This section asks one question. What thickness of a film with (001) faces gives Mn2CoO3 (Immm) a surface energy of 1.458 J/m², within 0.003 J/m²? Runs with PBEsol in VASP settle it. Only the settings 4.5, 8.9, 13.4 and 17.8 Å are available for runs.

A first run at 13.4 Å gives 1.468 J/m².

The value is too high. A single run gives no direction, so we try 4.5 Å. The result is 1.581 J/m².

This moved away from the target. We turn to the other side, at 17.8 Å. The result is 1.460 J/m².

This matches the target within the tolerance, so the search ends after three runs.